Runs with PBEsol in VASP search for the share of Zn replaced by Mg that brings the effective hole mass of Zn8TeSeS6 (Cm) to 0.535 mₑ, within 0.007 mₑ. At 0, 25, 62.5, 87.5 and 100 % a run is possible, and at no other setting.

A first calculation at 0 % returns 0.344 mₑ. Already at an end of the range, the first run gave a value that is too low. That leaves settings on one side only. Next is 25 %, which gives 0.450 mₑ. The last two results, joined by a straight line, point to about 45 %. At 62.5 %, the closest setting, the value is 0.474 mₑ. The change helped but did not suffice. At 87.5 %, further along, the value is 0.532 mₑ. Here the search ends, since the result is within the tolerance.